Which of 12 films that contain oxygen has an electron affinity of 1.43 eV, within 0.10 eV? The electron affinity is calculated with PBE in CP2K, one candidate at a time. Atomic positions and cells were first relaxed with PBEsol.

Known values of the band gap, from earlier calculations:

| candidate | crystal structure | film | band gap (eV) |
|---|---|---|---|
| CaHfO2F2(11-20) | R3m | 3.7 Å | 4.318 |
| GeSnO4(110) | I4_1md | 4.6 Å | 1.999 |
| ZrO2(110) | I4_1/amd | 7.1 Å | 3.301 |
| ScNbO4(100) | Pmn2_1 | 6.8 Å | 2.478 |
| HfCdO3(11-20) | R3c | 8.3 Å | 2.271 |
| ZrHfO4(010) | P2_1/m | 5.2 Å | 3.073 |
| Cd2SnO4(010) | Pbam | 10.0 Å | 0.692 |
| Y2Si2O7(110) | C2/m | 5.4 Å | 3.794 |
| ScInO3(001) | C2/m | 13.1 Å | 2.813 |
| AlGaCu2O4(11-20) | P-3m1 | 5.8 Å | 0.917 |
| ScTaO4(110) | I4_1md | 7.1 Å | 3.463 |
| Zr5Se2O8(101) | – | 15 Å, Se at the surface | 1.342 |

Earlier results for films that contain oxygen show that those with a larger band gap mostly have a smaller electron affinity. This guides the choice of candidate.

The search starts with ScTaO4(110), which gives 4.23 eV. The last result is too high. A larger band gap points to CaHfO2F2(11-20) (4.318 eV), which gives 1.48 eV. A match. Search finished after two runs.